We want to find the biaxial strain in the (001) plane at which the mean nearest-neighbour distance of Ba2TiNbO6 (P4/mmm) reaches 2.1933 Å, within 0.0010 Å. To answer this, we run PET-OMat-S calculations in UPET 0.3.1. We are restricted here to a fixed set of settings, namely -2, -1, 0, +1 and +2 %.

At 0 %, the first calculation yields 2.2013 Å. The result is too high. Physics helps with the next choice here: stretching a crystal usually moves its atoms apart. Following this, we move to −1 %, which gives 2.1928 Å. That lies close enough to the target of 2.1933 Å, and the search is complete after two runs. To hit 2.1933 Å exactly, interpolation between the runs suggests a setting of about −0.94 %.